The aim is to find the pressure at which the band gap of LaAlO3 (R-3c) reaches 5.917 eV, within 0.007 eV. Calculations with HSE06@PBE in GPAW answer this. The atomic positions and cell shapes were taken from a prior PBEsol relaxation. Only the settings 0, 2, 4 and 8 GPa were available for the runs.

The first run, at 4 GPa, gives 5.865 eV. This is too low. One run does not show which direction to go, so a second run is made at 0 GPa. It gives 5.934 eV. The results at 0 GPa and 4 GPa bracket the target. So 2 GPa, which lies in between, is tried next. The result is 5.898 eV. Between 0 GPa and 2 GPa there is no further setting to try. The target of 5.917 eV falls between their results, yet neither is close enough. Of the two, 0 GPa comes closest with 5.934 eV. A straight line through both results crosses the target at roughly 0.9 GPa.

The following table repeats each run from the text above in sequence.

| pressure (GPa) | band gap (eV) |
|---|---|
| 4 | 5.865 |
| 0 | 5.934 |
| 2 | 5.898 |